Tuning the minimum direct gap of GaCuSe2 (I-42d) through the biaxial strain in the (001) plane

At which biaxial strain in the (001) plane does the minimum direct gap of GaCuSe2 (I-42d) reach 0.595 eV, within 0.007 eV? Calculations with r2SCAN in GPAW should answer this. Relaxation of the structures was done separately, with PBEsol. Only a fixed set of settings can be run here: -1.6, -0.8, 0, +0.8 and +1.6 %.

At 0 %, the result is 0.523 eV. That falls short of the target. A second run at -0.8 % should show the direction, and it gives 0.564 eV. Going by a straight line through the last two results, the target should be near -1.40 %. At -1.6 %, the nearest setting, we get 0.596 eV. That matches 0.595 eV within the tolerance, so no more runs are needed.